# Finding the pressure that gives SiO2 (C222_1) a chosen maximum zone-centre phonon frequency without LO shift

For SiO2 (C222_1), the aim is a maximum zone-centre phonon frequency without LO shift of 1268.3 cm⁻¹, within 1.0 cm⁻¹. The pressure is varied, and each setting is calculated with r2SCAN in the unnamed plane-wave code. Calculations are available only at 0, 1.5, 3 and 4.5 GPa.

The initial run is made at 0 GPa and gives 1258.8 cm⁻¹.

The opening run, at an outermost setting, returned a value below the target. All remaining candidates lie on one side of it. The search continues with 1.5 GPa, which gives 1266.0 cm⁻¹.

The last step went the right way but not far enough. The next run is at 3 GPa, further on. It gives 1272.5 cm⁻¹.

A linear interpolation between the results for 1.5 GPa and 3 GPa reaches the target of 1268.3 cm⁻¹ at about 2.0 GPa. That point lies between two available settings. Neither of them meets the tolerance. The closest result is 1266.0 cm⁻¹, for 1.5 GPa.

The table below lists all runs described above. They appear in the order in which they were made.

| pressure (GPa) | max. phonon at Γ, no LO shift (cm⁻¹) |
|---|---|
| 0 | 1258.8 |
| 1.5 | 1266.0 |
| 3 | 1272.5 |